We now ask which of 12 crystals of space group P4/mmm has a maximum zone-centre phonon frequency without LO shift of 698 cm⁻¹, within 20 cm⁻¹. The maximum zone-centre phonon frequency without LO shift is calculated with PET-MAD-S 1.6 in UPET, one candidate at a time. From earlier calculations, the mean nearest-neighbour distance of each candidate is already known. The values are listed below.

| candidate | mean nearest-neighbour distance (Å) |
|---|---|
| CaMg2Pb | 3.2281 |
| CdPbF4 | 2.4024 |
| Cs2LiAlI6 | 3.0340 |
| Na2AlInCl6 | 2.6715 |
| CdSnTeSe | 2.9915 |
| Y2GaInN4 | 2.2593 |
| Ba2ZrTiO6 | 2.1791 |
| Rb4HCl3 | 3.2018 |
| TlPt5Pb | 2.8084 |
| Cs2HgGeBr6 | 2.9882 |
| MoS2O9 | 1.7130 |
| LuIn2Si | 2.9982 |

In earlier results for crystals of space group P4/mmm, crystals whose mean nearest-neighbour distance is larger mostly have a maximum zone-centre phonon frequency without LO shift that is lower. This gives us a reasonable order in which to try the candidates.

1. The first candidate is CdSnTeSe, and its maximum zone-centre phonon frequency without LO shift comes out as 108 cm⁻¹.
2. This is too low, so we turn to a crystal with a smaller mean nearest-neighbour distance: MoS2O9, whose mean nearest-neighbour distance is 1.7130 Å. It gives 839 cm⁻¹.
3. The result is above the target. We therefore choose a candidate with a larger mean nearest-neighbour distance, namely Ba2ZrTiO6 at 2.1791 Å, and obtain 688 cm⁻¹.

This is close enough to the target, so we have found the crystal in question.